Which of these 10 films that contain aluminium has an electron affinity of 3.616 eV, within 0.050 eV? We calculate the electron affinity with revPBE in Quantum ESPRESSO 7.5, one candidate at a time. Keep in mind that the structures were not relaxed with the same method: the relaxation was done with PBE. The following table gives the band gap for each candidate, as obtained in earlier calculations.

```
candidate       crystal structure                     film  band gap (eV)
AlGaO3(100)                     –  12 Å, Al at the surface           3.10
AlGa2P3(010)                    –   12 Å, P at the surface           1.26
ScAlGa2O6(100)                  –  12 Å, Sc at the surface           3.44
Al2PN(11-20)                 P3m1                    7.0 Å           1.61
AlP(110)                        –    8 Å, P at the surface           1.50
AlBN2(11-20)                  R3m                    8.6 Å           2.52
AlBSbAs(11-20)                R3m                    3.9 Å           1.30
AlGa2InO6(100)                  –  12 Å, In at the surface           2.39
AlGa2SbP2(010)                  –  12 Å, Sb at the surface           0.24
Al2SbP(110)                     –   8 Å, Sb at the surface           0.21
```

Earlier results for films that contain aluminium show that those with a larger band gap mostly have a smaller electron affinity. We use this to guide the choice.

1. We begin with AlBN2(11-20), which gives 2.400 eV.
2. The result is below the target, so the next candidate should have a smaller band gap. We take Al2SbP(110), whose band gap is 0.21 eV, and get 4.066 eV.
3. Since we are above the target, we move to a larger band gap. The candidate is AlBSbAs(11-20) (1.30 eV), and it gives 3.893 eV.
4. The result is above the target, so the next candidate should have a larger band gap. We take Al2PN(11-20), whose band gap is 1.61 eV, and get 3.640 eV.

This crystal is the one we were looking for, since its result lies within the tolerance of the target.